Mean nearest-neighbour distance of Zr4Al3C6 (P6_3/mmc) as a function of pressure

The question here is at which pressure the mean nearest-neighbour distance of Zr4Al3C6 (P6_3/mmc) reaches 2.1454 Å, within 0.0020 Å. We answer it with calculations using PBEsol in VASP 6.6.1. Results can be looked up for the settings 0, 2.5, 5 and 10 GPa, but not for any intermediate setting.

The search begins with a run at 0 GPa. The result is 2.1618 Å. We know that pressure usually brings the atoms closer together. With the value too high, the next run uses 2.5 GPa and gives 2.1537 Å.

A straight line through the last two runs reaches the target at about 5.1 GPa. The nearest setting available is 5 GPa, which gives 2.1460 Å. With this result the target of 2.1454 Å is met, and the search ends.

The table below lists every run described above, in the order in which it was made.

```
pressure (GPa)	mean nearest-neighbour distance (Å)
0	2.1618
2.5	2.1537
5	2.1460
```